Calculations with PBEsol in GPAW 26.7.0 determine the pressure at which Ca2AuN (Heusler) has a density of 7.11 g/cm³, to within 0.04 g/cm³. Runs are available only at 0, 2.5, 5, 7.5 and 10 GPa.

Run 1 at 0 GPa yields 6.52 g/cm³. The value is too low. Since pressure raises the density, the next setting is 5 GPa, which gives 6.94 g/cm³. From a straight line through the two latest results, the target is expected near 7.0 GPa. At 7.5 GPa, the nearest setting available, the result is 7.12 g/cm³. The result lies within tolerance. Total: three runs.